**Effect of share of In replaced by Ga on the lattice parameter b of AlIn4As3P2 (Cm), with a target value in view**

At which share of In replaced by Ga does the lattice parameter b of AlIn4As3P2 (Cm) reach 4.15 Å, within 0.01 Å? I answer this with LDA calculations in CP2K. Available settings: 0, 25, 50, 75 and 100 %. Calculations at other settings are not possible.

At 50 %, the result is 4.02 Å. This is too low. A single run does not tell me the direction, so I add a run at 100 % and get 3.92 Å. That moved away from the target. The next run is on the other side, at 25 %, and gives 4.09 Å. The last step went the right way but not far enough, so I go on to 0 %. It gives 4.15 Å. With 4.15 Å at 0 %, the target of 4.15 Å is met, using four runs in all.